We seek a crystal with a mean nearest-neighbour distance of 2.758 Å, within 0.020 Å, among 12 crystals that contain platinum. Each candidate is calculated in turn with revPBE, using SIESTA.

The mean atomic mass of each candidate needs no new calculation. It is given in the table below.

```
candidate,structure,mean atomic mass (u)
Ni2Pt2Si3Ge,Pm,83
Ni2PtRuSi2Ge2,P1,77
Pd3Pt,Cu3Au type,129
TiPtSi,F222,90
LaNiPtSi2,I4mm,90
Al2Pt,antifluorite,83
GaIn3Pt2,P-4m2,134
Ni2PtIrSi4,Pm,77
Al4NiCu2Pt,Pmm2,61
Co3PtSi3Ge,Pm,66
Al8Ag2PtRu,C2,61
CuAu2Pt3Sn6,P-3m1,146
```

Earlier work on crystals that contain platinum links the mean atomic mass to the mean nearest-neighbour distance. Where the mean atomic mass is higher, the mean nearest-neighbour distance is mostly larger as well. This guides the selection.

First, Al8Ag2PtRu is examined. Its mean nearest-neighbour distance is 2.650 Å. The value falls short of the target, so the search moves to a higher mean atomic mass. The next candidate, Ni2Pt2Si3Ge, has 83 u. It yields 2.411 Å. The rule of thumb fails for Ni2Pt2Si3Ge, whose result lies further from the target. Other factors besides the mean atomic mass must play a role. The search proceeds. Since the result is too low, a candidate with a higher mean atomic mass is chosen. CuAu2Pt3Sn6 has a mean atomic mass of 146 u and gives 2.766 Å. This crystal meets the target of 2.758 Å within the tolerance. Three runs were needed in total.